We sought to identify which of 12 films with (110) faces that contain oxygen has an ionisation energy of 4.48 eV, to within 0.20 eV, by calculating the ionisation energy of one candidate at a time with PBEsol in VASP.

Earlier calculations provide the band gap of each candidate. These are collected in the following table.

| candidate | crystal structure | film | band gap (eV) |
|---|---|---|---|
| LuNbO4(110) | I4_1/amd | 10.1 Å | 3.7 |
| Ca3CdO4(110) | P4/mmm | 7.1 Å | 1.9 |
| LiInO2(110) | I4_1/amd | 7.7 Å | 1.4 |
| MgZnO2(110) | – | 8 Å, Zn at the surface | 1.2 |
| Ta2O5(110) | Cmmm | 11.0 Å | 2.3 |
| Ca2Ti2MnO8(110) | C2/m | 5.2 Å | 1.6 |
| Zr3Sn2O10(110) | – | 7 Å, Sn at the surface | 2.6 |
| SnSiO4(110) | C222_1 | 5.1 Å | 2.7 |
| SnO2(110) | I4_1/amd | 4.3 Å | 1.3 |
| NbBO4(110) | I4_1/amd | 6.6 Å | 2.8 |
| NaAgO(110) | I4/mmm | 6.6 Å | 1.5 |
| TaGaO4(110) | I4_1/amd | 4.5 Å | 2.5 |

For films with (110) faces that contain oxygen, previous calculations indicate that those with a larger band gap mostly also have a higher ionisation energy, and the next candidate was chosen on this basis. We began with Ta2O5(110), for which the ionisation energy was calculated to be 6.55 eV. The result lies above the target. The next candidate, SnO2(110), has a smaller band gap (1.3 eV) and gave 6.42 eV. With the result above the target, the search moved to MgZnO2(110), whose band gap is smaller at 1.2 eV, and obtained 4.57 eV. This crystal thus satisfies the target of 4.48 eV and concludes the search.